## Tuning the band gap of HfGe3O8 (Cmmm) through the biaxial strain in the (001) plane

The task is to find the biaxial strain in the (001) plane at which HfGe3O8 (Cmmm) has a band gap of 1.973 eV, to within 0.020 eV, using calculations with PBEsol in Quantum ESPRESSO. Only -3.6, -2.4, -1.2 and 0 % are available as settings for the runs, and any answer must be chosen from among them.

A first run at -3.6 % gives a value of 2.209 eV.
Since the first run already sat at an end of the range and came out too high, the search can only move the other way. -1.2 % gives 1.976 eV.
This result is within the tolerance, which completes the search.